This study seeks the biaxial strain in the (001) plane that brings the density of TiWO4 (I-4m2) to 7.260 g/cm³, within 0.020 g/cm³, by means of PET-MAD-S 1.6 calculations with UPET. The set of settings at which runs were possible comprises -2, -1, 0, +1 and +2 % and no others.

The search starts at -1 % and returns 7.469 g/cm³. The current value is too high. As stretching a crystal usually lowers its density, the appropriate next setting is +1 %, for which the calculation returned 7.256 g/cm³. The value thus meets the target of 7.260 g/cm³ within the stated tolerance, and the search ends here after two runs.